# Pressure needed for a chosen transverse speed of sound in LiCu2Si (Heusler)

At which pressure does the transverse speed of sound of LiCu2Si (Heusler) reach 3.675 km/s, within 0.020 km/s? We answer this with PBEsol calculations in VASP. Calculations exist for 0, 5, 10, 15 and 20 GPa and for no other settings.

The first run, at 0 GPa, gives 3.251 km/s.

After a first run at the end of the range that came out too low, only one direction is left. 10 GPa gives 3.495 km/s.

The last step went the right way but not far enough. The next run, at 20 GPa, gives 3.662 km/s.

That matches 3.675 km/s within the tolerance, and the search is done.